Using PET-OMat-S in UPET, I calculate the bulk modulus of 13 crystals of space group R-3m one at a time until one reaches 154.94 GPa within 9.00 GPa.

I list below the known mean nearest-neighbour distance of the candidates, as obtained in earlier calculations.

| candidate | mean nearest-neighbour distance (Å) |
|---|---|
| NiCu2Ag | 2.5383 |
| TiCr4C5 | 2.0456 |
| K4CdAs2 | 3.0289 |
| Zr4VN5 | 2.2413 |
| AlNi2Cu2 | 2.4854 |
| Ga6InN7 | 2.1584 |
| FeMo3 | 2.6741 |
| TbLuTe2 | 3.0372 |
| CaGe2 | 2.7315 |
| Ru3Sn2 | 2.7361 |
| ZrTaC2 | 2.2724 |
| HfVGe2 | 2.5682 |
| Ti3Co4Pt | 2.4330 |

For crystals of space group R-3m, earlier results link a larger mean nearest-neighbour distance to a lower value of bulk modulus in most cases. I pick candidates with this in mind.

1. My first run is for Ti3Co4Pt, and the result is 183.45 GPa.
2. Above the target. A crystal with a larger mean nearest-neighbour distance comes next, NiCu2Ag with 2.5383 Å, giving 136.35 GPa.
3. The straight line through the last two results crosses the target at a mean nearest-neighbour distance near 2.4967 Å. The nearest candidate still open is AlNi2Cu2, with 2.4854 Å, and its result is 149.33 GPa.

That matches the target of 154.94 GPa within the tolerance, and I stop after three runs.